A screen of crystals of space group I-4 by minimum direct gap

We looked for a crystal among 9 crystals of space group I-4 whose minimum direct gap is 1.60 eV, with a tolerance of 0.20 eV. Each candidate was calculated in turn with MS2 in GPAW. We did not relax the structures in this step. They had already been relaxed with r2SCAN.

To guide the search, the table shows the known mean atomic mass of each candidate.

| candidate | mean atomic mass (u) |
|---|---|
| In2CuAgTe4 | 114 |
| GaPO4 | 27 |
| AlGaAg2Se4 | 79 |
| Na2HgI4 | 108 |
| BPO4 | 18 |
| AlGaAg2Te4 | 103 |
| Al2CuAgTe4 | 92 |
| AlGaAg2S4 | 55 |
| Ag2HgI4 | 132 |

Our choice was guided by earlier results for crystals of space group I-4, where those with a higher mean atomic mass mostly have a smaller minimum direct gap.

The first candidate is Na2HgI4, and its minimum direct gap comes out as 2.70 eV.

This is higher than we want, so we went to Ag2HgI4, whose mean atomic mass of 132 u is higher. We get 1.51 eV.

This matches 1.60 eV within the tolerance, so the search is over.